Among 8 crystals that contain iron, we look for one whose density lies within 0.3 g/cm³ of 8.6 g/cm³. The calculations use GPAW at the PBEsol level, one candidate at a time. The table below gives the known mean atomic mass of every candidate.

| candidate | mean atomic mass (u) |
|---|---|
| FeW (CsCl type) | 119.8 |
| Fe3Pt2Re3 (Amm2) | 139.5 |
| TaAlFe2 (Heusler) | 79.9 |
| CaFe2P2 (I4/mmm) | 42.7 |
| Al2FeRh (Heusler) | 53.2 |
| Sr4Fe3WO12 (P4/mmm) | 44.7 |
| AlFeCu3Pd3 (P-4m2) | 74.1 |
| Fe2SnPbO6 (R3) | 53.4 |

In earlier results for crystals that contain iron, crystals whose mean atomic mass is higher mostly have a density that is higher as well. This trend steers the search. The first candidate is Fe3Pt2Re3, with a calculated density of 17.5 g/cm³. Since the value is too high, AlFeCu3Pd3 is tried next because of its lower mean atomic mass of 74.1 u. Its result is 9.5 g/cm³. Too high. The next choice is Fe2SnPbO6, whose mean atomic mass of 53.4 u is lower, and it yields 7.5 g/cm³. The search ends here without a match. On the basis of the results so far and the rule guiding the search, the wanted crystal should have a mean atomic mass between 53.4 u and 74.1 u, but none of the candidates not yet calculated falls in that range. The closest result was that of AlFeCu3Pd3, at 9.5 g/cm³.